## Which of the crystals that contain sulfur has the wanted density

13 crystals that contain sulfur. Looking for a density of 3.31 g/cm³ (within 0.20 g/cm³). One calculation per candidate, MACE-MPA-0 in MACE.

Known mean atomic mass for each candidate:

| candidate | mean atomic mass (u) |
|---|---|
| Cd3Se2S (Imm2) | 88 |
| Nb2S5 (C2/m) | 49 |
| Ba2MnSiS6 (P-3m1) | 55 |
| ZrHfTi2S8 (Cmm2) | 52 |
| Mg2Zn2CdS5 (Imm2) | 45 |
| Nb2SeS (P-6m2) | 74 |
| Li2ZnSnS4 (Pmn2_1) | 41 |
| CdS (rock salt) | 72 |
| Zn5Te2SeS2 (C222) | 73 |
| CoPbSO (Cmcm) | 79 |
| Cu3SeS2 (P-6m2) | 56 |
| Cd5Se3S2 (C2/m) | 86 |
| LaTlS2 (R-3m) | 102 |

Among crystals that contain sulfur, earlier results link a higher mean atomic mass to a higher density in most cases. The choice follows this. ZrHfTi2S8 first. Result: 4.04 g/cm³. Too high. Next comes Li2ZnSnS4, whose mean atomic mass is lower at 41 u. Its result is 3.09 g/cm³. Linear estimate for mean atomic mass: 44 u. Mg2Zn2CdS5 is closest among those left, with 45 u. Value 3.33 g/cm³. This is the one. We stop here.